To find which of 12 crystals that contain cadmium came to a minimum direct gap of 2.670 eV, within 0.070 eV, candidates were calculated singly in FLEUR with WC. Structural relaxation had been done beforehand with PBEsol. For all candidates, the mean atomic mass was known beforehand:

| candidate | mean atomic mass (u) |
|---|---|
| Cd2PbTe3 (P3m1) | 136 |
| MgSc4CdO8 (F-43m) | 32 |
| MgCdSn2O6 (R3) | 47 |
| NaCdCl3 (cubic perovskite) | 48 |
| ZnCdTe2 (P-4m2) | 108 |
| KCdCl3 (cubic perovskite) | 52 |
| CaCd2P2 (P-3m1) | 65 |
| CdSnO3 (Pnma) | 56 |
| CdHgS2 (Pmn2_1) | 94 |
| CdF2 (P3_121) | 50 |
| LiCdCl3 (cubic perovskite) | 45 |
| Mg3CdSe4 (P-43m) | 63 |

Among crystals that contain cadmium, a higher mean atomic mass had mostly gone with a smaller minimum direct gap in earlier results. The choice was guided by this.

KCdCl3 was calculated first. Its minimum direct gap was 2.514 eV. To raise the value, NaCdCl3 was calculated next, its mean atomic mass being 48 u and thus lower. The result was 2.617 eV. With this result the crystal sought was found, and no further candidates were calculated.